Among 13 crystals of three elements, we seek a crystal whose minimum direct gap equals 3.55 eV to within 0.10 eV. Candidates are calculated one after the other with PBE+D3, using VASP. Before these calculations, the structures were relaxed with PBE.

The table below gives the known mean atomic mass of every candidate.

| candidate | mean atomic mass (u) |
|---|---|
| Si2PbC3 (Imm2) | 49.9 |
| Hg4PbS5 (Imm2) | 117.0 |
| PbGeO3 (R32) | 65.6 |
| CaClF (P6_3/mmc) | 31.5 |
| SiGeO4 (P2_1/c) | 27.5 |
| Cd3HgTe4 (Pm) | 131.0 |
| Si3Ge3N8 (Pm) | 29.6 |
| Si2GeN4 (P2_1/m) | 26.4 |
| GeSnO3 (R32) | 47.9 |
| Mg2CdO3 (P-3m1) | 34.8 |
| BaPSe3 (P2_1/c) | 81.0 |
| LaAgO2 (R-3m) | 69.7 |
| Zn2CdO3 (Cmc2_1) | 48.5 |

In earlier results for crystals of three elements, the mean atomic mass and the minimum direct gap mostly move in opposite directions, a higher mean atomic mass corresponding to a smaller minimum direct gap. This trend directs the search.

1. The search begins with Mg2CdO3. Its minimum direct gap is 2.07 eV.
2. The result falls short of the target. The next candidate is therefore SiGeO4, whose mean atomic mass is lower at 27.5 u. Its result is 2.67 eV.
3. Since the value is too low, the search moves to a lower mean atomic mass and takes Si2GeN4 (26.4 u), which yields 3.49 eV.

With this result the search among the crystals is complete, after three runs.